**Which of the crystals that contain titanium comes closest to a target mean nearest-neighbour distance?**

Problem: among 11 crystals that contain titanium, find one with a mean nearest-neighbour distance within 0.030 Å of 2.742 Å. Method: MACE-MPA-0, in MACE 0.3.16, calculating one candidate after another. For each candidate, the mean atomic mass is known in advance. It is listed here.

```
candidate           mean atomic mass (u)
Hf2Ti3O10 (C2/m)                      44
ZrTiGe2O8 (I-4m2)                     34
Zr2HfTiN4 (Pmm2)                      58
Zr2TiVSi4 (Pmm2)                      49
ZrHfTiN3 (Imm2)                       60
TiPdSi (P4/nmm)                       61
Ti2AlCu (Pmmm)                        47
TiGe3O8 (C2/m)                        33
ZrTiGe2O6 (P4/mmm)                    38
ZrHf2TiS8 (C222)                      63
Ti2Sb (I4/mmm)                        72
```

Among crystals that contain titanium, a higher mean atomic mass mostly goes with a larger mean nearest-neighbour distance, according to earlier results. This helps us choose the next candidate.

The first candidate is Zr2HfTiN4, and its mean nearest-neighbour distance comes out as 2.213 Å.

Since the value is too low, we look for a higher mean atomic mass. Ti2Sb, at 72 u, gives 2.766 Å.

This crystal meets the requirement, and we stop here after two runs.